Which of 12 crystals that contain hafnium reaches a density of 6.62 g/cm³, within 0.20 g/cm³? Candidates are calculated one after another with SevenNet-l3i5 in SevenNet.

Each candidate's mean atomic mass is known in advance:

| candidate | structure | mean atomic mass (u) |
|---|---|---|
| Zr3HfO8 | Pmmm | 48.35 |
| HfVO4 | P-42_1m | 48.90 |
| Zr2HfTiO8 | I-4 | 44.73 |
| HfV3N4 | Pm-3m | 48.42 |
| Hf3C2N | I4/mmm | 95.58 |
| ZrHfSn2O8 | Pm | 52.93 |
| Hf2VWO8 | C222 | 59.98 |
| HfSi5SnC5 | P3m1 | 41.47 |
| Zr3Hf3AlPb | R-3 | 130.42 |
| HfMnF6 | Fm-3m | 43.43 |
| ZrHfVN3 | P3m1 | 60.45 |
| Hf2WMoO10 | Cm | 56.91 |

For crystals that contain hafnium, earlier results link a higher mean atomic mass to a higher density in most cases. This trend guides which candidate comes next.

1. Starting with HfV3N4, the calculated density is 8.31 g/cm³.
2. The value is too high. HfSi5SnC5, whose mean atomic mass is lower at 41.47 u, gives 5.20 g/cm³.
3. From a straight line through the last two points, the target lies at a mean atomic mass of roughly 44.64 u. Zr2HfTiO8, with 44.73 u, comes closest and gives 6.54 g/cm³.

This is close enough to 6.62 g/cm³. The crystal sought has been found after three runs.